Here is our question. Which of 8 crystals of space group I-42d has a band gap of 1.0 eV, within 0.1 eV? We calculate the band gap for one candidate at a time, using PBE+D3(BJ) in GPAW 26.7.0. Keep in mind how the structures were prepared. They were relaxed earlier with PBE. The table below lists the mean atomic mass of every candidate. These values are already known.

| candidate | mean atomic mass (u) |
|---|---|
| InCuSe2 | 84.08 |
| MgSiN2 | 20.10 |
| SnSe2 | 92.22 |
| BeGeAs2 | 57.87 |
| CdSnP2 | 73.27 |
| LiCuH2 | 18.13 |
| SiS2 | 30.74 |
| In2AsP | 83.88 |

The mean atomic mass is a good guide here. For crystals of space group I-42d, earlier results show that a higher mean atomic mass mostly means a smaller band gap. We choose candidates with this in mind.

We start with In2AsP. The calculation gives 0.0 eV. This falls short of the target. Next we look for a lower mean atomic mass. We take BeGeAs2, whose mean atomic mass is 57.87 u. It yields 0.7 eV. This result is too low. So we pick a crystal with a lower mean atomic mass. We choose SiS2, whose mean atomic mass is 30.74 u. It gives 3.3 eV. This search ends without finding the wanted crystal. The results so far narrow the mean atomic mass down to a range. The search rule narrows it in the same way. That range runs from 30.74 u to 57.87 u. No untried candidate has a mean atomic mass inside it. The closest we came was BeGeAs2, at 0.7 eV.